The mean nearest-neighbour distance of 14 crystals of two elements is calculated one by one with PBE in VASP until one comes within 0.0200 Å of 2.3965 Å. Each candidate's mean atomic mass is known beforehand and is shown in the following table.

| candidate | structure | mean atomic mass (u) |
|---|---|---|
| NbN | NiAs type | 53.5 |
| NbCo | CsCl type | 75.9 |
| Mg4N | Pm-3m | 22.2 |
| PdSn | Pnma | 112.6 |
| AlRu | CsCl type | 64.0 |
| AgPd | Pmmm | 107.1 |
| CdAg | WC type | 110.1 |
| MgHf | WC type | 101.4 |
| FeCo2 | I4/mmm | 57.9 |
| NbAl5 | P6_322 | 38.0 |
| TiSb2 | I4/mcm | 97.1 |
| ZrIr2 | cubic Laves | 158.6 |
| ZnAg3 | Cmmm | 97.2 |
| ZnS | zinc blende | 48.7 |

Since earlier results for crystals of two elements show a higher mean atomic mass mostly going with a larger mean nearest-neighbour distance, the mean atomic mass is used to guide the choice.

1. For the first candidate, PdSn, the calculated mean nearest-neighbour distance is 2.6979 Å.
2. The result is too high. Turning to a lower mean atomic mass, the next candidate is NbCo (75.9 u), which gives 2.6676 Å.
3. With the value too high, a candidate with a lower mean atomic mass follows. NbAl5, whose mean atomic mass is 38.0 u, gives 2.8084 Å.
4. Contrary to the rule of thumb, NbAl5 lies further from the target, which shows that the mean atomic mass alone does not decide the result. The search goes on. With the value too high, a candidate with a lower mean atomic mass follows. Mg4N, whose mean atomic mass is 22.2 u, gives 2.3889 Å.

With this, the search has found the crystal it was looking for after four runs.